This search asks which biaxial strain in the (001) plane gives BiO2 (C2/c) a mean nearest-neighbour distance of 2.1238 Å, within 0.0008 Å. The calculations are done with PBEsol in VASP 6.6.1. Runs can be done at 0, +1, +2 and +3 %, but not at any setting in between or beyond.

Our starting point is +2 %, which gives 2.1297 Å. So far the value is too high. Since stretching a crystal usually moves its atoms apart, the next setting to try is 0 %, which gives 2.1184 Å. A straight line through the last two runs reaches the target at about +1.0 %. The nearest available setting is +1 %, which gives 2.1240 Å. This result is close enough, so no further runs are needed.